We seek the strain along [100] under uniaxial stress that brings the volume per atom of TaNbCo6 (P4/mmm) to 11.250 Å³. The tolerance is 0.007 Å³. Calculations use LDA in SIESTA 5.4.2. Calculations are available only at -2, -1, 0, +1 and +2 %.

Run one uses 0 % and gives 11.232 Å³. Because stretching a crystal usually gives it more volume, a result that is too low points to +2 %. That setting gives 11.295 Å³. The last two runs suggest, by a straight line, about +0.6 %. The closest setting we can use is +1 %. It yields 11.254 Å³. The target is reached within the tolerance. In total, three runs were made.